Screening crystals that contain lead for a target Young's modulus

Which of 10 crystals that contain lead has a Young's modulus of 112.9 GPa within 7.0 GPa is determined by optB88-vdW calculations in VASP, one candidate at a time.

Each candidate's volume per atom, as obtained in earlier calculations, is given in the table.

<table>
<tr><th>candidate</th><th>volume per atom (Å³)</th></tr>
<tr><td>PbTiO3 (cubic perovskite)</td><td>12.31</td></tr>
<tr><td>HfPbO3 (cubic perovskite)</td><td>14.14</td></tr>
<tr><td>PbZrO3 (cubic perovskite)</td><td>14.50</td></tr>
<tr><td>Ba3PbO (Pm-3m)</td><td>33.40</td></tr>
<tr><td>YPb3 (Cu3Au type)</td><td>29.04</td></tr>
<tr><td>Pb2TeSe (R-3m)</td><td>32.29</td></tr>
<tr><td>SnPbO3 (cubic perovskite)</td><td>13.82</td></tr>
<tr><td>Pb3SeS2 (P-3m1)</td><td>27.71</td></tr>
<tr><td>Sr3PbO (Pm-3m)</td><td>27.50</td></tr>
<tr><td>Ca3PbO (Pm-3m)</td><td>22.55</td></tr>
</table>

In crystals that contain lead, earlier results link a larger volume per atom mostly to a lower Young's modulus. This trend guides which candidate comes next. We start with Ba3PbO, which gives 65.8 GPa. Too low, so we move to a smaller volume per atom: YPb3, with 29.04 Å³, gives 28.7 GPa. Against the rule of thumb, YPb3 moved the result away from the target. The volume per atom is not all that counts, and the search goes on. Since the value falls short of the target, PbZrO3 follows, with a smaller volume per atom (14.50 Å³) and a result of 209.8 GPa. A linear estimate from the last two results gives a volume per atom of about 22.28 Å³. The closest remaining candidate, Ca3PbO at 22.55 Å³, yields 111.6 GPa. The result is within tolerance, and the search ends with this crystal after four runs.